Question: which strain along [1-100] under uniaxial stress brings the minimum direct gap of LiScS2 (R-3m) to 2.37 eV, within 0.01 eV? Method: PW91 in FLEUR MaX-R8.1. Before these calculations, each structure had been relaxed with PBEsol. No setting other than 0, +0.75, +1.5 and +2.25 % is open for a run.

Starting at +2.25 % gives a value of 2.29 eV.

The search began at the end of the range. That first value was too low. So the remaining settings all lie on one side. Next comes +0.75 %, which gives 2.37 eV.

That is within the allowed distance from 2.37 eV. The search is complete.